## Determination of the share of Te replaced by O giving a set longitudinal speed of sound for ZnTe (zinc blende)

The share of Te replaced by O is sought at which the longitudinal speed of sound of ZnTe (zinc blende) comes to 4.73 km/s, within 0.10 km/s. The longitudinal speed of sound is calculated with PET-OMAD-S in UPET. Runs can be made only at 0, 25, 75 and 100 %.

At 25 %, the first run gives 4.10 km/s. Below the target, with no direction known from a single run. Run 2, at 0 %: 3.75 km/s.

The linear estimate is about 70 %, and the nearest setting available is 75 %. It gives 4.72 km/s. This is close enough to the target, and the search ends here after three runs.